At which pressure does the isotopically pure lattice thermal conductivity at 300 K of Al2O3 (R-3c) reach 41.4 W/(m K), within 1.0 W/(m K)? Calculations with PET-MAD-S 1.6+D3(BJ) in UPET answer this. The possible settings are 0, 5, 10, 15 and 20 GPa. Values between them were not calculated.

At 0 GPa, the first result is 35.0 W/(m K). A result that is too low at an extreme setting leaves settings on one side only. The search therefore continued with 5 GPa. This run gave 41.7 W/(m K). This is close enough to the target. The search took two runs in all. An interpolation between the runs places exactly 41.4 W/(m K) at about 4.78 GPa.